Calculations with PBEsol in Quantum ESPRESSO are used to find the pressure at which the Debye temperature of AlCo (CsCl type) is 654.1 K, within 3.0 K. The available runs are restricted to 0, 3, 6, 9 and 12 GPa, and no intermediate settings can be computed.

A first calculation at 0 GPa gives 639.7 K. The search began at an extreme of the available settings. The value obtained there was too low, which leaves only settings on one side. Of these, 3 GPa is taken next and gives 653.3 K. The target, 654.1 K, is thus reached within the tolerance after two runs.